Candidates for a target minimum direct gap among crystals of space group Amm2

This memo records a search among 11 crystals of space group Amm2 for a minimum direct gap of 3.07 eV within 0.10 eV, calculating one candidate at a time with r2SCAN in VASP. For each candidate, formation energy is already available from earlier calculations:

| candidate | formation energy (eV/atom) |
|---|---|
| ZnSnO3 | -1.4834 |
| TlSbF8 | -2.2398 |
| BaTi2SnO6 | -2.9602 |
| SrTi2SnO6 | -2.9787 |
| ZrSi3C4 | -0.1185 |
| PbZrO3 | -2.7585 |
| CaTi2PbO6 | -3.0039 |
| Al2Ga2SbAs3 | -0.4321 |
| NbAlPb2O6 | -2.3991 |
| BaTiO3 | -3.4030 |
| Zr3HfO8 | -3.8014 |

Among crystals of space group Amm2, formation energy and minimum direct gap mostly move in opposite directions in earlier results: a higher formation energy goes with a smaller minimum direct gap. The search uses this.

1. First run: Al2Ga2SbAs3, giving 0.48 eV.
2. To raise the value, a crystal with a lower formation energy is taken: CaTi2PbO6, at -3.0039 eV/atom. Its result is 3.01 eV.

This crystal is the one sought. The search is complete.